The aim is to find the pressure at which the lattice parameter c of TaO2F (P4_2/mmc) reaches 7.7490 Å, within 0.0030 Å. This is determined with PBE calculations in VASP 6.6.1. Runs are available at 0, 1.5, 3, 4.5 and 6 GPa and at no intermediate or further settings.

At 0 GPa, the first calculation gives 7.7680 Å.

The result so far is too high. Since pressure usually shortens the lattice parameters, the next run used 1.5 GPa, which gave 7.7507 Å. The result is within the tolerance, which ends the search. In total, two runs were needed.